## Selecting among crystals of space group Pm that contain silicon by formation energy

To find which of 12 crystals of space group Pm that contain silicon has a formation energy of -0.84 eV/atom within 0.04 eV/atom, candidates are calculated singly with r2SCAN in the unnamed code. The following values of volume per atom come from earlier calculations on the candidates.

```
candidate       volume per atom (Å³)
Co3Mo3Si2GeSn                  14.53
HfSi4GeN8                      11.70
Nb3Pt3Si2GeSn                  17.50
Ni3RuSiGe3                     13.34
TiSi4GeN8                      11.26
Si4Ge3Sn2Pb2C5                 17.67
ZrSi4GeN8                      11.76
Ti4Ni3PdSi4                    13.40
Ni2PdRuSi2Ge2                  13.70
PdPt5Si5Ge                     14.74
PdIr3Si3Ge                     14.70
Co3PdSi2Ge2                    12.97
```

Earlier data on crystals of space group Pm that contain silicon show that the formation energy is mostly higher where the volume per atom is larger. This holds for crystals of space group Pm that contain silicon and directs the search.

First, PdPt5Si5Ge is calculated: -0.55 eV/atom. The result exceeds the target. Ti4Ni3PdSi4, whose volume per atom is smaller at 13.40 Å³, follows and gives -0.86 eV/atom. This is the crystal sought. The search took two runs.